We are looking among 9 crystals of two elements for one with a density of states near the Fermi level of 0.296 states/eV per atom, to within 0.030 states/eV per atom. Each candidate is calculated separately with rev-vdW-DF2 in CP2K 2026.2. Before these calculations, all structures had been relaxed with PBE. Below is the mean atomic mass of each candidate, known before the search starts.

```
candidate            mean atomic mass (u)
NbRu2 (cubic Laves)                 98.35
HfMo (Cmmm)                        137.22
AlCu (R-3m)                         45.26
InPd (CsCl type)                   110.62
InSb (CsCl type)                   118.29
InRh (CsCl type)                   108.86
TiPt8 (I4/mmm)                     178.72
Ga3Ge2 (R-3m)                       70.89
ZrN (rock salt)                     52.62
```

Earlier results tell us that for crystals of two elements, the density of states near the Fermi level is mostly higher when the mean atomic mass is higher. That guides the choice here.

We begin with InSb and obtain 0.593 states/eV per atom. The result is above the target. We move to a lower mean atomic mass and pick NbRu2 (98.35 u), which gives 1.229 states/eV per atom. This goes against our rule of thumb: NbRu2 took us away from the target. So the mean atomic mass is only a rough guide, and the search goes on. To bring the value down we choose a lower mean atomic mass: AlCu has 45.26 u and gives 0.311 states/eV per atom. With 0.311 states/eV per atom, AlCu meets the target of 0.296 states/eV per atom, so we stop here after three runs.